Search among films that contain molybdenum for a given density of states near the Fermi level

Goal: among 13 films that contain molybdenum, find one with a density of states near the Fermi level of 0.606 states/eV per atom within 0.020 states/eV per atom. The density of states near the Fermi level is computed with PBE in the unnamed code for one candidate after another. From earlier calculations I already have the mean nearest-neighbour distance of every candidate. They are listed here.

```
candidate        crystal structure                     film  mean nearest-neighbour distance (Å)
ReMoTe2S2(110)                Imm2                    5.1 Å                                2.483
NbMoN2(11-20)                 P3m1                    5.8 Å                                2.073
W2MoN3(010)                     Cm                    5.7 Å                                2.092
Co6MoSi6(10-11)             P6/mmm                   11.0 Å                                2.327
Al2Mo3Ge4(001)                   –  12 Å, Al at the surface                                2.660
Ta2Mo3(010)                   Fmmm                    6.9 Å                                2.720
CoMo2S4(100)                  C2/m                   11.3 Å                                2.280
WMoSi3Ge(010)                 Amm2                    4.6 Å                                2.548
WMoN(110)                     Imma                    7.5 Å                                2.032
TaWMo(10-10)                     –   8 Å, Mo at the surface                                2.611
TiMoN2(11-20)             P6_3/mmc                    4.3 Å                                2.012
IrMoO5(010)                   Amm2                    9.9 Å                                1.881
NbW2MoSi8(100)                   –   9 Å, Nb at the surface                                2.561
```

My choice follows a trend from earlier results for films that contain molybdenum: a larger mean nearest-neighbour distance mostly means a higher density of states near the Fermi level.

I began with TaWMo(10-10). Its density of states near the Fermi level comes out as 0.933 states/eV per atom. The value lies above the target, which points to a smaller mean nearest-neighbour distance. The next candidate is W2MoN3(010), with 2.092 Å, and it yields 0.391 states/eV per atom. A straight line through the last two points gives a target mean nearest-neighbour distance of roughly 2.298 Å. Among those left, CoMo2S4(100) is closest at 2.280 Å, and its result is 0.614 states/eV per atom. This crystal meets the criterion, so I stopped after three runs.